**Selection by ionisation energy within a set of films with (001) faces that contain oxygen**

The goal is to find, among 15 films with (001) faces that contain oxygen, a crystal with an ionisation energy of 8.2 eV. A deviation of 0.2 eV is accepted. The ionisation energy of each candidate is computed separately with PBEsol in the unnamed plane-wave code. Earlier calculations provide one mean nearest-neighbour distance per candidate. The table lists these values.

\begin{tabular}{lrrr}
\hline
candidate & crystal structure & film & mean nearest-neighbour distance (Å) \\
\hline
TaAlO4(001) & C2/m & 12.3 Å & 1.865 \\
SrNiO2(001) & Cmcm & 7.4 Å & 2.001 \\
Ti2SeO3(001) & – & 9 Å, Se at the surface & 1.913 \\
NiWO4(001) & P2/c & 7.3 Å & 1.843 \\
Ti3Se2O4(001) & – & 7 Å, Se at the surface & 2.035 \\
SiO2(001) & P4\_12\_12 & 21.1 Å & 1.606 \\
SnO2(001) & rutile & 4.8 Å & 1.970 \\
Al2Ga2SiO8(001) & C2/m & 14.9 Å & 1.783 \\
GdGaO3(001) & C2/m & 17.3 Å & 1.951 \\
SrHfO3(001) & Pnma & 5.7 Å & 2.068 \\
Ba2CuP2S2O6(001) & – & 13 Å, S at the surface & 1.821 \\
Zn2CuAs2O8(001) & P-1 & 12.6 Å & 1.753 \\
Cs2O(001) & Pnnm & 10.5 Å & 2.772 \\
NbNiO4(001) & P2/c & 7.5 Å & 1.850 \\
RuWO4(001) & P-42\_1m & 11.3 Å & 1.881 \\
\hline
\end{tabular}

Earlier results indicate a rule for films with (001) faces that contain oxygen. Those with a larger mean nearest-neighbour distance mostly show a lower ionisation energy. The search relies on this rule.

The search begins with Ti3Se2O4(001), which gives an ionisation energy of 6.2 eV. This is too low. A crystal with a smaller mean nearest-neighbour distance is next: Zn2CuAs2O8(001), with 1.753 Å. It gives 7.2 eV. The result falls short of the target. So we choose SiO2(001), whose mean nearest-neighbour distance is smaller at 1.606 Å. Its result is 8.1 eV. This matches the target of 8.2 eV within the tolerance. It is the crystal that was sought.